# Selecting a crystal from crystals of two elements by its density of states near the Fermi level

Among 8 crystals of two elements, the workflow searches for one with a density of states near the Fermi level of 1.22 states/eV per atom within 0.03 states/eV per atom. The density of states near the Fermi level is obtained from vdW-DF-cx calculations in Quantum ESPRESSO 7.5, one candidate at a time. The calculations start from structures that were relaxed earlier with PBE+D3(BJ).

The following table gives the mean atomic mass of every candidate, which is known in advance.

| candidate | mean atomic mass (u) |
|---|---|
| BiSe2 (P6_3/mmc) | 122.3 |
| PtSe2 (CdI2 type) | 117.7 |
| InBi (P4/nmm) | 161.9 |
| PtTe2 (CdI2 type) | 150.1 |
| BiI (zinc blende) | 167.9 |
| BiI (P6_3/mmc) | 167.9 |
| In3Te4 (R-3m) | 122.1 |
| NbS2 (R3m) | 52.3 |

Earlier results for crystals of two elements show that those with a higher mean atomic mass mostly have a higher density of states near the Fermi level. The next candidate is chosen with this in mind.

Starting with In3Te4, the calculated density of states near the Fermi level is 0.24 states/eV per atom. Because the value is too low, the search turns to BiI (zinc blende), which has a higher mean atomic mass (167.9 u). The calculation gives 1.21 states/eV per atom. This value matches 1.22 states/eV per atom within the tolerance, so this crystal is the one that was looked for.